Crystals that contain tin screened for longitudinal speed of sound

Among 11 crystals that contain tin, I searched for one with a longitudinal speed of sound of 4.07 km/s, within 0.10 km/s. The calculations used MACE-MPA-0 in MACE, one candidate per run. I looked up the mean nearest-neighbour distance for each candidate in earlier calculations. The table below lists them.

\begin{tabular}{lrr}
\hline
candidate & structure & mean nearest-neighbour distance (Å) \\
\hline
Ge2Sn5Pb3 & R3m & 2.8017 \\
Be2GeSnSb4 & I-4 & 2.5381 \\
Sn3N4 & P6\_3/m & 2.0467 \\
Hf3Sn3O2 & P-62m & 2.4458 \\
CuPdSn2 & P3m1 & 2.6779 \\
SnO2 & rutile & 2.0861 \\
Ge2Sn4Se3S3 & P2/m & 2.8823 \\
HfSnS4 & Imma & 2.5701 \\
SiSn2Pb & R3m & 2.6823 \\
Co3Cu3Sn2 & Pmm2 & 2.5877 \\
Si5Ge2SnC4 & R3 & 2.0238 \\
\hline
\end{tabular}

The choice was guided by earlier results for crystals that contain tin. In those, a larger mean nearest-neighbour distance mostly came with a lower longitudinal speed of sound. I started with SiSn2Pb, which gives 3.00 km/s. The value is too low. Next came Hf3Sn3O2, with a smaller mean nearest-neighbour distance of 2.4458 Å. That gives 4.26 km/s. From the last two runs, a linear estimate gives a mean nearest-neighbour distance of roughly 2.4815 Å. Be2GeSnSb4 has 2.5381 Å, the nearest of those left. The result is 4.15 km/s. That matches the target of 4.07 km/s. The search ends with this crystal, after three runs.